Calculations with r2SCAN, carried out in the unnamed code for one candidate after another, are used to find which of 10 crystals that contain calcium has a formation energy of -0.6297 eV/atom within 0.1000 eV/atom.

Values of the volume per atom, known from earlier calculations, are available for all candidates and are gathered below.

```
candidate             volume per atom (Å³)
Ba2SrCaAg4Bi4 (C2/m)                30.912
Ba4CaO5 (I4/m)                      19.756
CaLa3Sn2 (P-3m1)                    32.009
CaCuS2 (P4/mmm)                     19.870
Ca2Ti2O5 (P4/mmm)                   12.090
CaGeO3 (R-3)                        11.578
CaPb2 (P6_3/mmc)                    32.188
CaCuP (P6_3/mmc)                    18.324
CaLiGa (P-6m2)                      23.270
Ca2TiNbO6 (P4/mmm)                  12.151
```

Previous results for crystals that contain calcium indicate that a larger volume per atom mostly comes with a higher formation energy. Candidates are chosen with this in mind.

1. The first candidate is Ba2SrCaAg4Bi4, whose formation energy comes out at -0.7338 eV/atom.
2. Since the value falls short of the target, the search moves to CaLa3Sn2, whose volume per atom of 32.009 Å³ is larger. Its result is -0.6816 eV/atom.

With this result inside the tolerance, the search among the crystals stops here.